To find a mean nearest-neighbour distance of 1.99 Å within 0.03 Å among 14 crystals with the wurtzite structure, the candidates are calculated one by one with MS2 in GPAW 26.7.0.

The candidates and their known mean atomic mass are listed in the table below.

```
candidate  mean atomic mass (u)
GaSb                       95.7
LiI                        66.9
CdS                        72.2
CuBr                       71.7
InN                        64.4
GaAs                       72.3
GaN                        41.9
ZnSe                       72.2
ZnO                        40.7
ZnS                        48.7
HgSe                      139.8
SiSn                       73.4
CdSe                       95.7
CdTe                      120.0
```

The choice of candidates is guided by earlier results for crystals with the wurtzite structure, in which a higher mean atomic mass mostly coincides with a larger mean nearest-neighbour distance. The search starts with ZnS, whose mean nearest-neighbour distance comes out as 2.33 Å. This result is too high, so the next candidate has a lower mean atomic mass: ZnO, with 40.7 u. It gives 1.98 Å. The crystal therefore meets the requirement, and no further candidate is examined.